Looking for the strain along [001] under uniaxial stress that puts the mean nearest-neighbour distance of Ni4SiGe3 (Pmn2_1) at 2.3127 Å to within 0.0004 Å, using PBEsol calculations in VASP. The available settings are limited to -3, -1.5, 0, +1.5 and +3 %, and the answer must be sought among these.

First run at 0 %: 2.3096 Å. +1.5 % is the next setting to try, since the current value is too low and stretching a crystal usually moves its atoms apart. It comes out at 2.3125 Å. That matches 2.3127 Å within the tolerance. Search finished.